## Screening of crystals of space group R-3m for a given effective hole mass

The search covers 14 crystals of space group R-3m. Effective hole mass is calculated successively with LDA in Quantum ESPRESSO until a value within 0.03 mₑ of 0.66 mₑ is found.

Earlier calculations give the following band gap for each candidate.

```
candidate  band gap (eV)
MgHgO2             1.758
NaInS2             1.684
Y2ScGaN4           0.455
GaP                0.646
NaScO2             4.006
Ge5SnN8            1.528
NaInSe2            0.905
KYO2               3.897
KLaO2              3.602
Sc2AlInN4          1.289
ZrNCl              1.735
NaInO2             2.155
RbLaS2             2.374
KLaS2              2.388
```

Trend used for selection, valid for crystals of space group R-3m: a larger band gap usually goes with a larger effective hole mass, according to earlier results.

MgHgO2 is calculated first. Result: 1.26 mₑ. Since the value is above the target, Y2ScGaN4 is chosen for its smaller band gap (0.455 eV). Result: 0.59 mₑ. Fitting a straight line to the last two points gives a band gap of about 0.591 eV. GaP, at 0.646 eV, is the nearest match left. It yields 0.22 mₑ. With GaP, the search moved away from the target, showing that band gap is not all that counts. Since the value is below the target, ZrNCl is chosen for its larger band gap (1.735 eV). Result: 0.87 mₑ. A straight line through the last two results puts the target at a band gap of about 1.383 eV. Of the candidates left, Sc2AlInN4 comes nearest, at 1.289 eV, and it gives 0.65 mₑ. Search complete: this crystal meets 0.66 mₑ.